Using PET-OMat-S in UPET, we searched for the strain along [001] under uniaxial stress at which the volume per atom of Ta2As3P (Cm) equalled 17.886 Å³ within 0.020 Å³. Only -2, -1, 0, +1 and +2 % were open to calculation, so the answer had to be chosen from among these values.

The first run, at -1 %, gave 17.797 Å³.

The result so far was too low. Since stretching a crystal usually gives it more volume, the next run used 0 %, which gave 17.875 Å³. This met the target: at 0 % the result was 17.875 Å³.